I wanted to find the strain along [100] under uniaxial stress at which the volume per atom of CdGeP2 (I-42d) reaches 22.413 Å³, within 0.010 Å³, using r2SCAN calculations in VASP. My runs are restricted to a fixed set of settings, namely -1.5, -0.75, 0, +0.75 and +1.5 %.

The first run, at 0 %, gave 22.468 Å³. The value so far is too high. Since stretching a crystal usually gives it more volume, I moved to -1.5 %, which gave 22.364 Å³. The linear estimate from the two latest runs is -0.79 %. Taking the nearest setting, -0.75 %, I obtained 22.416 Å³. The result lies within the tolerance of the target, so no further runs are needed.

For reference, I collect every run from this section below, in the order they were carried out.

```
strain (%)  volume per atom (Å³)
0                         22.468
-1.5                      22.364
-0.75                     22.416
```